This record asks which of 14 films with (11-20) faces that contain arsenic has an ionisation energy of 4.77 eV, to within 0.03 eV. The ionisation energy is calculated for one candidate at a time with PBE in VASP 6.6.1.

The table below lists the mean nearest-neighbour distance of each candidate, taken from earlier calculations.

<table>
<tr><th>candidate</th><th>crystal structure</th><th>film</th><th>mean nearest-neighbour distance (Å)</th></tr>
<tr><td>GaInSbAs(11-20)</td><td>R3m</td><td>6.6 Å</td><td>2.61</td></tr>
<tr><td>Al2In3SbAs4(11-20)</td><td>R3m</td><td>8.6 Å</td><td>2.58</td></tr>
<tr><td>InBBiAs(11-20)</td><td>R3m</td><td>8.3 Å</td><td>2.28</td></tr>
<tr><td>AlGaInAs3(11-20)</td><td>P3m1</td><td>8.3 Å</td><td>2.50</td></tr>
<tr><td>AlAs(11-20)</td><td>wurtzite</td><td>16.2 Å</td><td>2.46</td></tr>
<tr><td>Al4SbAs3(11-20)</td><td>R3m</td><td>8.3 Å</td><td>2.49</td></tr>
<tr><td>AlGaAsN(11-20)</td><td>R3m</td><td>3.6 Å</td><td>1.98</td></tr>
<tr><td>Al2GaSb2As(11-20)</td><td>P3m1</td><td>6.4 Å</td><td>2.58</td></tr>
<tr><td>Al3Ga2As2P3(11-20)</td><td>R3m</td><td>4.0 Å</td><td>2.34</td></tr>
<tr><td>AlGa4As5(11-20)</td><td>R3m</td><td>8.1 Å</td><td>2.47</td></tr>
<tr><td>AlGa2InAs4(11-20)</td><td>R3m</td><td>6.2 Å</td><td>2.50</td></tr>
<tr><td>Al2SbAs(11-20)</td><td>R3m</td><td>12.7 Å</td><td>2.53</td></tr>
<tr><td>Cd2Si2As3P(11-20)</td><td>–</td><td>8 Å, P at the surface</td><td>2.38</td></tr>
<tr><td>Al2GaSbAs2(11-20)</td><td>P3m1</td><td>4.2 Å</td><td>2.47</td></tr>
</table>

The choice was guided by earlier results for films with (11-20) faces that contain arsenic: where the mean nearest-neighbour distance is larger, the ionisation energy is mostly lower.

A first calculation for Al3Ga2As2P3(11-20) returns 5.67 eV.

To bring the value down, a candidate with a larger mean nearest-neighbour distance is needed. GaInSbAs(11-20), whose mean nearest-neighbour distance is 2.61 Å, gives 4.78 eV.

This crystal meets the target within the tolerance, and the search finished after two runs.